This brief searches 9 crystals of space group I-4m2 for a mean nearest-neighbour distance of 2.3740 Å within 0.0200 Å. Candidates are calculated one by one with PET-OMAD-S in UPET 0.3.1. Listed below is the mean atomic mass of each candidate, known beforehand.

```
candidate	mean atomic mass (u)
InGe	93.7
Mg5Se4S	46.9
GaSi	48.9
Ga3AsP2	57.7
CsRbSnI4Br2	111.6
Al2GaP3	36.1
NbAl2Ru	62.0
BaCuRuAs2	90.4
Al2SbP2N	41.9
```

In crystals of space group I-4m2, as earlier results show, a larger mean nearest-neighbour distance mostly accompanies a higher mean atomic mass. The search uses this as a guide.

First comes CsRbSnI4Br2. Its mean nearest-neighbour distance is 3.0316 Å.

The last result is too high, so a crystal with a lower mean atomic mass comes next: Al2SbP2N, at 41.9 u. It gives 2.2045 Å.

A straight line through the last two results puts the target at a mean atomic mass of about 56.2 u. Of those left, Ga3AsP2 comes nearest (57.7 u) and gives 2.3759 Å.

The search ends with this crystal, which meets the target after three runs.